## Biaxial strain in the (010) plane required for a target mean nearest-neighbour distance in LiInSe2 (Pna2_1)

The question addressed is at which biaxial strain in the (010) plane the mean nearest-neighbour distance of LiInSe2 (Pna2_1) comes to 2.5216 Å, within 0.0010 Å. It is answered with PBEsol calculations in VASP. Only the settings -3, -2, -1 and 0 % are available for runs.

The initial calculation is performed at 0 % and yields 2.5428 Å.

The value obtained so far is too high. Since stretching a crystal usually moves its atoms apart, -1 % was run next, and 2.5313 Å was obtained.

From a straight line through the two most recent results, the target is expected near -1.8 %. At -2 %, the closest available setting, 2.5222 Å is obtained.

With this, 2.5216 Å is reached within the tolerance, and no further setting is tried.